# The volume per atom of crystals that contain gallium: a search for a target value

Calculations with MACE-MPA-0 in MACE are used to search 16 crystals that contain gallium. The target is a volume per atom of 12.908 Å³, with a tolerance of 0.700 Å³. One candidate is calculated at a time. We already know the mean atomic mass of all candidates. It is listed below.

| candidate | mean atomic mass (u) |
|---|---|
| GaInCu2O4 (P2/m) | 47 |
| ScGa2Au (Heusler) | 95 |
| Y3GaO (Pm-3m) | 70 |
| LiGaSeS (P3m1) | 47 |
| CaMn2Ga2 (I4/mmm) | 58 |
| GaAl3N4 (C2/m) | 26 |
| LuAlGaInO6 (Cm) | 48 |
| Al2Ga6As7P (P3m1) | 64 |
| Al2GaB3N6 (P3m1) | 20 |
| Ti12GaIn2Sn (P-6m2) | 62 |
| AlGaBiAs (I2_12_12_1) | 95 |
| BaGaNi2Si (I4mm) | 71 |
| Ga2InAsN2 (P3m1) | 60 |
| Sc3AlGa2N6 (P3m1) | 32 |
| Al3GaGeSb2Te (Cm) | 74 |
| ScGaSi2O7 (C2) | 26 |

For crystals that contain gallium, earlier results indicate that the mean atomic mass and the volume per atom tend to rise together. This informs which candidate to try. A first calculation, for BaGaNi2Si, gives a volume per atom of 20.548 Å³. Too high. We move to a lower mean atomic mass and select GaInCu2O4, with 47 u. There the value is 12.899 Å³. This is the crystal we were looking for.